At what pressure does the elastic constant C11 of Rh (fcc) come to 604.06 GPa within 6.00 GPa? I determined this with PBEsol calculations in Quantum ESPRESSO. The available runs cover 0, 5, 10, 15 and 20 GPa and nothing in between.

Starting at 0 GPa, I obtain 472.86 GPa.

My first run used a setting at one end of the available range, and the value came out too low. That left only the settings on one side. I ran 10 GPa next, and it gave 539.40 GPa.

Drawing a straight line through the last two results puts the target at about 19.7 GPa. At 20 GPa, the nearest setting I can use, the result is 602.71 GPa.

That is within the tolerance, so I ended the search here after three runs.

I list the runs below in the same order as I carried them out.

| pressure (GPa) | C11 (GPa) |
|---|---|
| 0 | 472.86 |
| 10 | 539.40 |
| 20 | 602.71 |